This entry documents a search among 11 crystals of space group C2/m that contain germanium for a formation energy of -0.4633 eV/atom (tolerance 0.1000 eV/atom), evaluating candidates individually with MACE-MPA-0 in MACE 0.3.16.

The table below lists, for each candidate, the mean nearest-neighbour distance obtained in earlier calculations.

| candidate | mean nearest-neighbour distance (Å) |
|---|---|
| Zr3GeO8 | 2.0064 |
| Mg2Zn2SiGeS8 | 2.3761 |
| Ti2SiGe | 2.5996 |
| TaWSi2Ge2 | 2.6843 |
| Ti3GeO8 | 1.9361 |
| Co3PdGe4 | 2.4214 |
| GeBiSbTe4 | 2.9992 |
| GeSnSb4Te8 | 3.0115 |
| Ge6TeSe5 | 2.7140 |
| CaYAgGe | 2.8918 |
| SiGe7 | 2.4315 |

Earlier results for crystals of space group C2/m that contain germanium show that those with a larger mean nearest-neighbour distance mostly have a higher formation energy. This guides the choice of the next candidate.

GeBiSbTe4 is taken first. Its formation energy comes out as -0.0374 eV/atom.

To bring the result down, a crystal with a smaller mean nearest-neighbour distance is chosen, namely CaYAgGe at 2.8918 Å, and it yields -0.5048 eV/atom.

With this result the target of -0.4633 eV/atom is met within the tolerance, and this crystal is therefore the answer.